Which of these 15 crystals that contain gallium has a formation energy of -0.5692 eV/atom, within 0.0900 eV/atom? Each candidate is calculated in turn, with SevenNet-0 in SevenNet 0.13.0.

We start from known values. Earlier calculations give the following volume per atom for the candidates:

| candidate | volume per atom (Å³) |
|---|---|
| Lu2AlGaO6 (C2/m) | 11.2 |
| Mn4AlGaB4 (C2/m) | 9.3 |
| GaIn3P4 (P-43m) | 25.0 |
| Zn2Ga2CdO6 (R3m) | 12.2 |
| MgGaInO4 (R3m) | 12.0 |
| ScGa2Ru (Heusler) | 15.8 |
| Al2GaSb2As (P3m1) | 27.8 |
| Ga2O3 (R-3c) | 10.1 |
| Al2Ga2As3P (R3m) | 22.9 |
| GaInBi2 (P4/mmm) | 28.4 |
| GaAlSb2 (R3m) | 30.2 |
| YZnGaO4 (R3m) | 12.8 |
| GaIn4Sb5 (Imm2) | 35.2 |
| Ga2In2SbAs3 (Cm) | 28.3 |
| AlGaIn3P5 (Imm2) | 24.0 |

In crystals that contain gallium, the formation energy is mostly higher where the volume per atom is larger. Earlier results show this, and we use it to choose. Start with GaInBi2. Result: 0.0515 eV/atom. Since the result is too high, the next candidate has a smaller volume per atom. This is Al2Ga2As3P, with 22.9 Å³. Its result: -0.4568 eV/atom. The last result is too high. So a crystal with a smaller volume per atom is next: ScGa2Ru, with 15.8 Å³. It gives -0.5167 eV/atom. The tolerance is met, so this is the crystal we wanted.